We run CP2K with PBE at several values of the biaxial strain in the (001) plane until the density of In2AsP (P-4m2) lies within 0.020 g/cm³ of 5.040 g/cm³. We restrict the calculations to the settings -3, -1.5, 0, +1.5 and +3 %, since the setup admits no others.

At +1.5 %, the first calculation yields 4.864 g/cm³. The current value is too low. Since stretching a crystal usually lowers its density, the search moves to 0 %, which gives 4.928 g/cm³. A linear estimate from the last two runs places the target near -2.6 %. We run at -3 %, the closest setting available, and obtain 5.081 g/cm³. The last two runs define a line that meets the target at roughly -2.2 %. We take the nearest setting, -1.5 %, and get 5.002 g/cm³. The target of 5.040 g/cm³ lies between the results for the neighbouring settings -3 % and -1.5 %, but neither result falls within the tolerance. The closest is -1.5 % with 5.002 g/cm³. A straight line between the two results reaches the target at about -2.2 %.